For ZrHfO4 (Cmmm), the strain along [001] under uniaxial stress is changed until the minimum optical phonon frequency is 98.00 cm⁻¹, within 0.70 cm⁻¹. All runs are done with PBE in VASP. Only the values 0, +1, +2 and +3 % can be sampled in the calculations.

The search begins at 0 %, which gives 106.50 cm⁻¹. Run one used the outermost setting, and the value came out too high. The remaining settings are all on one side. The search moved to +2 %. This run gave 100.27 cm⁻¹. From a straight line through the last two points, the target lies at about +2.7 %. The run at +3 % gives 96.55 cm⁻¹. The search stops here with no result within the tolerance. The neighbouring settings +2 % and +3 % bracket the target of 98.00 cm⁻¹. The closer one is +3 %, at 96.55 cm⁻¹. A linear estimate between them puts the target at about +2.6 %.

For reference, every run is listed below in the order it was made.

| strain (%) | min. optical phonon at Γ (cm⁻¹) |
|---|---|
| 0 | 106.50 |
| 2 | 100.27 |
| 3 | 96.55 |